**Finding the pressure at which Re3B (Cmcm) reaches a target mean nearest-neighbour distance**

Calculations with PET-OMAD-S in UPET are used to determine the pressure at which the mean nearest-neighbour distance of Re3B (Cmcm) equals 2.208 Å, within a tolerance of 0.001 Å. Only the settings 0, 4, 8 and 12 GPa can be used in the calculations.

The run at 0 GPa serves as a starting point and gives 2.228 Å. It is known that pressure usually brings the atoms closer together. With the present value too high, the search therefore continues with 4 GPa, and the result is 2.221 Å.

The last two runs suggest, by a linear estimate, a setting of about 11.4 GPa. The closest one available is 12 GPa, and it yields 2.208 Å. This result lies within the tolerance of the target, and the search ends here.